For C (P6_3/mmc), which pressure brings the mean nearest-neighbour distance to 1.525 Å, within 0.001 Å? We calculate it with PBEsol, using GPAW. Any run has to use one of 0, 2, 4, 6 and 8 GPa. Settings in between are not available.

The first calculation is at 0 GPa, and it gives 1.533 Å. So far the result is too high. The physics helps here: pressure usually brings the atoms closer together. Following that, we run 4 GPa and obtain 1.529 Å.

Drawing a line through the last two points puts the target near 8.0 GPa. We take 8 GPa, the closest option, and get 1.525 Å. That lands within the tolerance around the target 1.525 Å, and we stop.